Using VASP 6.6.1 with PBEsol, we search for the thickness of a film with (11-20) faces at which WP (WC type) reaches a density of states near the Fermi level of 0.59 states/eV per atom, within 0.02 states/eV per atom. Calculations are available only at the following settings: 4.8, 6.4, 8 and 9.6 Å.

We start at 8 Å and obtain 0.71 states/eV per atom. The value is too high. Since one run cannot tell us in which direction to move, we try a second setting, 6.4 Å, and obtain 0.59 states/eV per atom. With this, the target of 0.59 states/eV per atom is met within the tolerance, and the search is complete.